Dependence of the band gap of MgO (P6_3/mmc) on strain along [0001] under uniaxial stress

For MgO (P6_3/mmc), the strain along [0001] under uniaxial stress is sought that gives a band gap of 3.128 eV, with a tolerance of 0.005 eV. All runs use AM05 in SIESTA. Calculations can be carried out at the following settings only: 0, +0.75, +1.5 and +2.25 %.

Run 1, at 0 %, gives 3.203 eV. The first run used an end setting of the range and its result was too high, so only settings on one side remain. The next is +1.5 %, which gives 3.130 eV. That lies within the tolerance, and no further runs are needed.